Using VASP 6.6.1 with r2SCAN, we determine the biaxial strain in the (110) plane at which the mean nearest-neighbour distance of Ca6SiSnO2 (P4/mmm) comes to 2.580 Å, allowing a tolerance of 0.003 Å. Runs are limited to -2.4, -1.2, 0, +1.2 and +2.4 %, and no intermediate settings are available.

At -2.4 %, the starting point, the result is 2.536 Å. Physically, stretching a crystal usually moves its atoms apart. As the value so far is too low, the next run was made with -1.2 %, which yields 2.557 Å. Drawing a straight line through the two most recent points gives about +0.1 % for the target. The closest setting we can use is 0 %, and it yields 2.578 Å. The deviation from the target is now within the tolerance. In all, three runs were made.